The question here is which pressure brings the minimum direct gap of ZnTe (P6_422) to 1.49 eV within 0.03 eV, and we address it with TPSSh in VASP 6.6.1. Before these calculations, the structures had been relaxed with HSE06. Only the settings 0, 2, 4, 6 and 8 GPa were available for the calculations, and any answer must be drawn from them.

The search opens with a run at 0 GPa, which gives 1.11 eV.
With the first run at a limit of the range and its value too low, the search could move in one direction only. It turned next to 2 GPa, and the result was 1.30 eV.
From the last two runs, a linear estimate puts the target at roughly 4.0 GPa. At 4 GPa, the closest setting available, the result is 1.48 eV.
The result falls within the tolerance, which ends the search after three runs.

The following table summarizes each of the runs described above, listed in the order they were made.

\begin{tabular}{lr}
\hline
pressure (GPa) & minimum direct gap (eV) \\
\hline
0 & 1.11 \\
2 & 1.30 \\
4 & 1.48 \\
\hline
\end{tabular}